**The biaxial strain in the (001) plane required for a set strain normal to the plane in TiTaVC3 (I4mm)**

For TiTaVC3 (I4mm), the strain normal to the plane depends on the biaxial strain in the (001) plane. Using PBE in CP2K, we search for the biaxial strain in the (001) plane that gives −0.637 %, within 0.070 %. Consider only -1.6, -0.8, +0.8 and +1.6 %, since runs at any other setting are not possible here.

The first run, at +0.8 %, gives −0.333 %.

The value so far is too high. Since a crystal that is stretched in a plane usually gets thinner across it, the next setting is +1.6 %. It gives −0.655 %.

The tolerance is satisfied, and the search is complete.

The exact value −0.637 % corresponds, by interpolation between runs, to about +1.555 %.